The goal is a density of 7.000 g/cm³ for Zr3HfO8 (P-42m), with a tolerance of 0.040 g/cm³. We vary the share of Zr replaced by Sn and calculate each case with PBE in VASP. The choice is restricted. Runs are possible at 0, 33.3, 66.7 and 100 %, and not at values in between.

The first run, at 100 %, gives 7.819 g/cm³.

The first setting tried was the outermost one available. The value it produced was too high. Only one direction is left open. The next run uses 66.7 % and returns 7.623 g/cm³.

The last step went the right way but not far enough. The next run goes further, to 33.3 %, and gives 7.375 g/cm³.

That step brought us closer but did not reach the target. We go on to 0 % and obtain 7.001 g/cm³.

That value is near enough to the target, so we stop after four runs.